LiPbN (P4_2/mmc): setting the change in volume per atom by means of the pressure

The question is at which pressure the change in volume per atom of LiPbN (P4_2/mmc) reaches −2.2 %, within 0.3 %. Calculations with PBE in VASP provide the answer. Calculations are available only at 1.5, 3, 4.5 and 6 GPa, so the search is confined to these settings.

The value obtained at 6 GPa, the starting point, is −8.3 %. With the first run placed at one end of the range of settings and its result too low, the remaining candidates all lay on one side, and the following run, at 4.5 GPa, gave −6.5 %. A linear estimate based on the two most recent runs places the target near 0.9 GPa, so the next calculation is made at 1.5 GPa, the closest available setting. It yields −2.4 %. That result falls within the tolerance, which brought the search to an end.